For ZrHf3O8 (P-42m), the biaxial strain in the (001) plane is to be found at which the volume per atom equals 10.714 Å³ within 0.030 Å³. To this end, a series of calculations is performed in UPET with PET-OMAD-S. Runs were possible at -2.25, -1.5, -0.75 and 0 % only, and the discussion below is confined to these settings.

At 0 %, the initial calculation yields a value of 10.921 Å³. At −0.75 %, the calculation gives 10.792 Å³. This setting was selected because the preceding value was too high and because stretching a crystal usually gives it more volume. A linear estimate based on the last two runs places the target near −1.20 %. The closest setting that can be used is −1.5 %, and there the result is 10.667 Å³. The search ends without a setting that meets the tolerance. The settings −1.5 % and −0.75 % are adjacent, and their results enclose the target of 10.714 Å³, but both lie outside the permitted deviation. The closest result is that of −1.5 %, namely 10.667 Å³. Interpolating linearly between the two gives an estimate of about −1.22 %.